For InTe (I4/mcm), the volume per atom should reach 28.9 Å³, within 0.3 Å³. The pressure needed is found with PBE in GPAW 26.7.0. Calculations are available only at 0, 2, 4 and 6 GPa.

Starting at 0 GPa, the value is 33.2 Å³. So far the result is too high, and pressure lowers the volume per atom. The search therefore continues with 4 GPa, giving 28.9 Å³. That lies close enough to the target of 28.9 Å³, and the search stops here.